**Target density for Ta2W3Si5Ge5 (Cm): search over strain along [010] under uniaxial stress**

The strain along [010] under uniaxial stress is sought at which Ta2W3Si5Ge5 (Cm) has a density of 10.906 g/cm³, to within 0.010 g/cm³. The density is calculated with PBEsol using the unnamed code. Runs can be performed at -3.6, -2.4, -1.2 and 0 %, and at no other setting.

Starting at 0 %, the calculation returns 10.807 g/cm³. It is known that stretching a crystal usually lowers its density. As the value was too low, the search moved to -2.4 %, and the result was 11.000 g/cm³.

The linear estimate from the last two runs is about -1.2 %. The run is made at -1.2 %, the nearest available setting, and gives 10.905 g/cm³. This lies within the tolerance of the target value, and the search ends here.

The runs described above are given in the table below in chronological order.

```json
[
  {"strain (%)": 0, "density (g/cm³)": 10.807},
  {"strain (%)": -2.4, "density (g/cm³)": 11.000},
  {"strain (%)": -1.2, "density (g/cm³)": 10.905}
]
```